The task is to find which of 10 crystals that contain sulfur has a maximum atomic spin moment of 3.36 μB, within 0.05 μB. For this, the maximum atomic spin moment of one candidate after another is calculated with PBE, using CP2K. For the relaxation of the crystal structures, which was done before these calculations, rVV10 had been used. Earlier calculations have provided the density of states near the Fermi level of all candidates. They are collected in the following table.

| candidate | structure | DOS within 0.2 eV of the Fermi level (states/eV per atom) |
|---|---|---|
| Re2TeS3 | P3m1 | 0.753 |
| Ti2VSe2S4 | P3m1 | 0.314 |
| Ti2MnSe2S4 | P3m1 | 0.193 |
| Ti2CrSe2S4 | P3m1 | 0.699 |
| VSnS4 | C2/m | 0.491 |
| ReMoS4 | P-6m2 | 0.502 |
| VS2 | CdI2 type | 0.475 |
| HfVS4 | C2/m | 0.475 |
| ReSn2S6 | P-3m1 | 0.287 |
| CoSBr | Pmmn | 0.291 |

The choice of candidates can be guided by earlier results for crystals that contain sulfur. In those, the maximum atomic spin moment was mostly smaller when the density of states near the Fermi level was higher. The search is started with ReSn2S6. Its maximum atomic spin moment comes out as 1.01 μB. The value is too low. The next candidate is therefore Ti2MnSe2S4, whose density of states near the Fermi level of 0.193 states/eV per atom is lower, and 3.38 μB is found for it. With this crystal the target is reached, so no further candidates need to be calculated.